### Tuning of ZrTiN2 (R-3m) toward a target Fermi velocity by means of the biaxial strain in the (0001) plane

The biaxial strain in the (0001) plane at which the Fermi velocity of ZrTiN2 (R-3m) reaches 7.22 ×10⁵ m/s, within 0.03 ×10⁵ m/s, is determined from calculations with PBEsol in SIESTA 5.4.2. Only the settings -1, 0, +1 and +2 % could be sampled in the runs.

Starting at 0 %, the calculation yields 7.08 ×10⁵ m/s.

As the value is too low and one run gives no indication of the direction to take, the calculation is repeated at -1 %, yielding 7.21 ×10⁵ m/s.

This result meets the target within the tolerance. The search was accordingly concluded, two runs having been made in all.